Task: find the biaxial strain in the (001) plane at which FeNiPt2 (P4/mmm) has a volume per atom of 13.44 Å³ (tolerance 0.02 Å³). Calculations are run with r2SCAN in VASP 6.6.1. Only the settings -1.5, -0.75, 0, +0.75 and +1.5 % are available for calculation.

The search begins at +1.5 %, which gives 13.69 Å³. The value so far is too high. Since stretching a crystal usually gives it more volume, the next setting was taken on the side this indicates: +0.75 %, which gave 13.61 Å³. By a straight line through the two latest results, the target lies at about −0.84 %. The run at −0.75 %, nearest to it, gives 13.45 Å³. Result accepted: −0.75 % gives 13.45 Å³, after three runs in all.